For GaB5P6 (Cm), which biaxial strain in the (001) plane gives a mean nearest-neighbour distance of 2.000 Å, within 0.001 Å? Each run is a MACE-MPA-0 calculation in MACE 0.3.16. Only the following settings are available: -0.75, 0, +0.75 and +1.5 %.

Start at 0 %. Result: 1.986 Å.

Because stretching a crystal usually moves its atoms apart and the current value is too low, the next setting to try is +1.5 %. This yields 2.000 Å. The result is close enough to the target 2.000 Å. No further run is needed.